Finding a target shear modulus among crystals of space group Imm2

Task: which of 9 crystals of space group Imm2 has a shear modulus of 53.88 GPa, within 2.00 GPa? We calculate the shear modulus with PBEsol in VASP 6.6.1, one candidate at a time. Earlier calculations provide one more number per candidate, the mean nearest-neighbour distance. See the table.

\begin{tabular}{lr}
\hline
candidate & mean nearest-neighbour distance (Å) \\
\hline
InB2Sb2As & 2.24 \\
MgZn2Cd2Te5 & 2.71 \\
Zn3SeS2 & 2.34 \\
Al2GaP3 & 2.36 \\
Cd3SeS2 & 2.54 \\
Sc3AlN4 & 2.05 \\
Hg3SeS2 & 2.57 \\
AlNiCu & 2.48 \\
Al2InP3 & 2.39 \\
\hline
\end{tabular}

For crystals of space group Imm2, earlier results show that a larger mean nearest-neighbour distance mostly goes with a lower shear modulus. We use this to pick the next candidate. The search begins with Zn3SeS2, which gives 32.24 GPa. The result is too low. Next comes a crystal with a smaller mean nearest-neighbour distance. We take Sc3AlN4 (2.05 Å) and get 73.95 GPa. We draw a straight line through the last two results. It points to a mean nearest-neighbour distance of about 2.19 Å. The closest remaining crystal is InB2Sb2As (2.24 Å). Its result is 54.75 GPa. The search ends here, after three runs. This is the crystal we looked for.